**Number of layers and the band gap of LiBiBr2Cl2 (Cmmm)**

The task is to find the number of layers at which the band gap of LiBiBr2Cl2 (Cmmm) reaches 2.61 eV, within 0.02 eV. PBEsol+D3(BJ) calculations in SIESTA provide the answer. The available runs cover 1, 2, 3 and 5 layers and no settings in between.

At 2 layers, the first run yields 2.75 eV. That is too high, and one run does not show which way to go, so the second run uses 1 layer. It gives 3.00 eV. The direction is wrong. A run on the other side, at 5 layers, yields 2.54 eV. The runs at 2 layers and 5 layers enclose the target. A run at 3 layers, between the two, yields 2.61 eV. That result meets the tolerance, and the search ends after four runs.

The runs described above appear below in chronological order.

```
layers  band gap (eV)
2                2.75
1                3.00
5                2.54
3                2.61
```